This section follows a search for the biaxial strain in the (001) plane that brings the in-plane stress of Mn3Ga4Ni9 (P4/mmm) to −2.11 GPa, with a tolerance of 0.20 GPa, based on PBE runs in VASP. Runs are available at -1.6, -0.8, +0.8 and +1.6 % and at no other settings, which means the setting in question can only be one of these.

The search begins at −0.8 %, where the result is −1.03 GPa. It is known that more stretching needs more tensile stress. With the current value too high, this pointed the search toward −1.6 %, and the run there gave −2.20 GPa.

This lies within the tolerance, so the search ends here after two runs. An interpolation between the runs places the exact value of −2.11 GPa at roughly −1.538 %.